**How I picked one of the crystals of space group P-3m1 for its mean nearest-neighbour distance**

Here the goal is a mean nearest-neighbour distance of 2.87 Å, to within 0.03 Å, among 12 crystals of space group P-3m1. I did the calculations one by one with PET-OMat-S+D3(BJ) in UPET. The mean atomic mass is already known for every candidate, as listed below.

| candidate | mean atomic mass (u) |
|---|---|
| SrMg2P2 | 39.64 |
| TiSn2S6 | 53.07 |
| BaSrCd4As4 | 97.43 |
| Gd2O3 | 72.50 |
| BaMg2P2 | 49.58 |
| SrMg2As2 | 57.21 |
| SrMg2Sb2 | 75.95 |
| Zr2SN2 | 48.50 |
| ScInN2 | 46.95 |
| Zr2HfS6 | 61.48 |
| Bi3Te2S | 152.37 |
| CdI2 | 122.07 |

Earlier results for crystals of space group P-3m1 suggest that the mean nearest-neighbour distance is mostly larger when the mean atomic mass is higher. That guided my choice.

First I calculated Zr2HfS6 and got 2.54 Å.

That is too low. The next candidate has a higher mean atomic mass. It is CdI2, at 122.07 u, and it gives 3.00 Å.

Fitting a straight line to the last two results, the target should be at a mean atomic mass of roughly 104.95 u. The closest remaining candidate is BaSrCd4As4 (97.43 u), which gives 2.83 Å.

I'm wrapping this up after three runs without finding a suitable crystal. The results and the search rule both put the mean atomic mass I need between 97.43 u and 122.07 u, with 2.87 Å as the goal. Of the remaining candidates, none lies in that interval. The best I have is BaSrCd4As4, which came out at 2.83 Å.